The goal is a crystal with a bulk modulus of 161.6 GPa, within 6.0 GPa. The candidates are 11 crystals of four elements. We compute them one after another with PET-MAD-S 1.6 in UPET 0.3.1. The table gives the volume per atom of the candidates, taken from earlier calculations.

```
candidate,structure,volume per atom (Å³)
LiScSeS,P3m1,22.535
Co2NiPbO4,P2/m,10.837
HfSiGe2O8,Cmm2,9.716
Y2Sc5AlN8,P4/mmm,11.900
In5BiSb3P,R3m,33.633
YInB2N4,P2/m,13.292
GaB3P2N2,Amm2,10.414
Ga2Au2SeS3,Pm,19.193
MgIn4CuS8,F-43m,21.741
Li4AgBr2Cl3,Immm,19.453
Sc4AlGa3N8,P-4,12.724
```

Earlier results for crystals of four elements show that a larger volume per atom mostly goes with a lower bulk modulus. This trend guides the choice of candidates.

Our first candidate, Co2NiPbO4, yields 189.9 GPa.

The value lies above the target, so we move to a larger volume per atom. YInB2N4 has 13.292 Å³ and gives 123.9 GPa.

We draw a straight line through the last two results. It places the target near a volume per atom of 11.890 Å³. The nearest remaining candidate, Y2Sc5AlN8 at 11.900 Å³, gives 181.2 GPa.

Since the value is above the target, we try Sc4AlGa3N8, with a larger volume per atom of 12.724 Å³. This gives 163.1 GPa.

The target, 161.6 GPa, is thus met by this crystal. In total the search took four runs.